The minimum direct gap of MgF2 (fluorite) as a function of pressure

The aim was to find the pressure at which MgF2 (fluorite) has a minimum direct gap of 7.82 eV, to within 0.04 eV, using PBEsol calculations in VASP. The available runs are restricted to 0, 4, 8 and 16 GPa, and intermediate settings were not computed.

Starting at 0 GPa, we obtain 6.96 eV. With the first run at an extreme setting giving too low a value, there was only one way to go, and 8 GPa was run next, giving 7.44 eV. A straight line through the last two runs reaches the target at about 14.3 GPa. The nearest available setting is 16 GPa, which gives 7.84 eV. With this the target of 7.82 eV is met within the tolerance, and the search is complete.